Sought: a crystal among 14 crystals that contain sulfur whose density is 8.42 g/cm³, within 0.20 g/cm³. The density is obtained with PBE+D3(BJ) in VASP 6.6.1, for one candidate at a time. Below, the mean atomic mass, already known for every candidate, is listed.

```
candidate	structure	mean atomic mass (u)
Li2Ag4S3	P-3m1	60.2
LaBiS2O	P4/nmm	85.6
ReW2SnS8	P3m1	77.4
AgAuS	Cmcm	112.3
In2SeS	P2/m	85.2
Zr3Se2S4	P-1	62.2
ZrW3Te4S4	P3m1	106.8
CdSnS2	R3m	73.8
Sc3InSe3S3	R3m	58.3
CuSbS2	Pnma	62.4
HfSn3Se5S3	Pm	85.5
Nb4SeS7	Cm	56.3
WMo3Se5S3	Pm	80.2
ZrHf2S6	R-3	71.2
```

A trend known from earlier results for crystals that contain sulfur was used: a higher mean atomic mass mostly goes with a higher density.

1. The calculation for the first candidate, Li2Ag4S3, yields 5.80 g/cm³.
2. The last value lies below the target. Moving to a higher mean atomic mass, LaBiS2O (85.6 u) is calculated, and 6.33 g/cm³ is obtained.
3. Since the value is too low, a candidate with a higher mean atomic mass is chosen. AgAuS (112.3 u) gives 9.47 g/cm³.
4. The straight line through the two latest results indicates a mean atomic mass of about 103.4 u. Among those left, ZrW3Te4S4, at 106.8 u, is nearest. It yields 8.35 g/cm³.

The target of 8.42 g/cm³ is matched within the tolerance by this crystal, and the search was closed after four runs.